### Picking a crystal by its formation energy from among crystals that contain aluminium

My aim was a crystal with a formation energy of -0.68 eV/atom, within 0.02 eV/atom, chosen from 10 crystals that contain aluminium. I calculated each candidate's formation energy in turn with MS2 in GPAW.

Earlier calculations already give the volume per atom of each candidate, and I have collected them in the table below.

```
candidate            volume per atom (Å³)
AlIn3P4 (P-43m)                     24.18
Al3AsP2 (P3m1)                      21.30
YScAl2N4 (P4mm)                     11.01
Al3SbAs2 (I-4m2)                    24.95
AlSb (zinc blende)                  29.27
Zr3Al3Cu2Rh (P-62m)                 16.66
Al2SbAs (P-4m2)                     25.99
Zr3Al3Cu2Pt (P-62m)                 16.78
Al2InSb2As (P3m1)                   28.81
Al2AsP (R3m)                        21.71
```

In earlier results for crystals that contain aluminium, a larger volume per atom is mostly paired with a higher formation energy. I used that pattern to decide which candidate to try.

I began with Al3SbAs2 and got -0.45 eV/atom. That is too high, so next comes a crystal with a smaller volume per atom: Al2AsP, with 21.71 Å³. It gives -0.68 eV/atom. So this is the crystal the search was meant to find.